**Finding the biaxial strain in the (0001) plane that gives AlGa4P5 (R3m) a chosen minimum direct gap**

Here the minimum direct gap of AlGa4P5 (R3m) should come out at 1.696 eV, within 0.040 eV. The unknown is the biaxial strain in the (0001) plane. We search for it with r2SCAN runs in VASP. The available settings are 0, +0.8, +1.6 and +2.4 %. No others can be run.

To begin, we take 0 %. This yields 2.187 eV. Starting at an extreme setting gave a value that was too high. Only one direction is now open. The next run uses +0.8 % and returns 2.017 eV. On a straight line through the last two results, the target lies at about +2.31 %. At +2.4 %, the nearest available setting, we get 1.624 eV. Somewhere between +0.8 % and +2.4 % the target is reached. The next run, at +1.6 %, gives 1.814 eV. The target of 1.696 eV lies between the results for +1.6 % and +2.4 %. These are neighbouring settings. Neither result is within the tolerance. The closest is +2.4 %, at 1.624 eV. A straight line between the two reaches the target at about +2.10 %.